At what strain along [0001] under uniaxial stress does the volume per atom of Se (P3_221) reach 24.24 Å³, to within 0.01 Å³? In this example we answer that question with PBE+D3(BJ) calculations in GPAW. Runs are possible at -2, -1, 0, +1 and +2 %, and at no other settings in between or beyond these.

Our first calculation is at -2 %. The result is 24.29 Å³. Our first run sat at one end of the range of settings, and the value it gave was too high. The only way forward is towards the other end, so we try 0 % next and obtain 24.20 Å³. A linear estimate from the last two runs points to about -0.9 %. The nearest setting we can use is -1 %, and it gives 24.24 Å³. That is close enough to the target of 24.24 Å³, and we can stop.